### Biaxial strain in the (001) plane required for a given volume per atom of Cd3SnTe2Se2 (C2/m)

At which biaxial strain in the (001) plane does Cd3SnTe2Se2 (C2/m) attain a volume per atom of 26.166 Å³, within 0.050 Å³? The question was addressed by a series of PBEsol calculations in VASP 6.6.1. No settings other than -1, 0, +1 and +2 % are accessible in the calculations.

The first run, at 0 %, gave 25.529 Å³. It is known that stretching a crystal usually gives it more volume. Because the current value is too low, +1 % was chosen next, and it yielded 25.836 Å³. From a straight line through the last two points, the target is expected at approximately +2.1 %, so the nearest available setting, +2 %, was used next, giving 26.154 Å³. This is within the tolerance of the target, and the search was ended after three runs.